**Point defects in crystals that contain germanium: finding a crystal by its change in volume per atom**

Task: pick out, from 9 point defects in crystals that contain germanium, one with a change in volume per atom of 2.50 % (within 0.20 %). The change in volume per atom comes from rigid-ion Morse runs in LAMMPS, one crystal per run.

We start from known values. Earlier calculations give the distance to the site's neighbours listed here for each candidate.

```
candidate,crystal structure,defect,mean distance to neighbours (Å)
Mg2GeSnO6,R3,"Si-doped, cell of 40 atoms",1.856
ZrGeO4,I4_1/a,"Si-doped, cell of 24 atoms",1.649
CaGe2O5,Pbam,"Sn-doped, cell of 32 atoms",2.013
Mg3ZnGe2O8,R-3m,"Si-doped, cell of 28 atoms",1.635
Zn2GeSnO6,R3,"Si-doped, cell of 40 atoms",1.864
Li2GeO3,Cmc2_1,"Si-doped, cell of 36 atoms",1.614
MnGeO3,R-3,"Sn-doped, cell of 40 atoms",2.015
Sr2GeO4,Ama2,"Ba-doped, cell of 28 atoms",2.731
Mg4GeSnO8,P3m1,"Zn-doped, cell of 28 atoms",2.250
```

For point defects in crystals that contain germanium, earlier results link distance to the site's neighbours and change in volume per atom. Where the distance to the site's neighbours is larger, the change in volume per atom is mostly larger too. That steers the search.

1. Si-doped ZrGeO4 comes first. Its change in volume per atom is -1.28 %.
2. Too low. The next candidate should have a larger distance to the site's neighbours. We take Zn-doped Mg4GeSnO8 (2.250 Å), which gives -0.18 %.
3. The result is below the target. We move to Ba-doped Sr2GeO4, with a larger distance to the site's neighbours of 2.731 Å. Its result is 2.59 %.

That matches 2.50 %. The search ends after three runs.